Using GPAW and HSE06@PBE, the minimum direct gap of 10 crystals with the rock-salt structure is calculated candidate by candidate until one reaches 4.34 eV within 0.20 eV. Before these calculations, all structures were relaxed with a different method, PBE. The candidates, with their known mean atomic mass, are:

```json
[
  {"candidate": "NaBr", "mean atomic mass (u)": 51.45},
  {"candidate": "NaCl", "mean atomic mass (u)": 29.22},
  {"candidate": "NaF", "mean atomic mass (u)": 20.99},
  {"candidate": "GeTe", "mean atomic mass (u)": 100.11},
  {"candidate": "LiCl", "mean atomic mass (u)": 21.20},
  {"candidate": "CsCl", "mean atomic mass (u)": 84.18},
  {"candidate": "LiBr", "mean atomic mass (u)": 43.42},
  {"candidate": "NaI", "mean atomic mass (u)": 74.95},
  {"candidate": "YN", "mean atomic mass (u)": 51.46},
  {"candidate": "SrO", "mean atomic mass (u)": 51.81}
]
```

To guide the choice, we use a trend from earlier results for crystals with the rock-salt structure: those with a higher mean atomic mass mostly have a smaller minimum direct gap.

The first candidate is SrO, whose minimum direct gap comes out as 5.13 eV. Too high, then. Next is NaI, whose mean atomic mass of 74.95 u is higher, and it yields 4.46 eV. That result matches the target of 4.34 eV, and the search stops after two runs.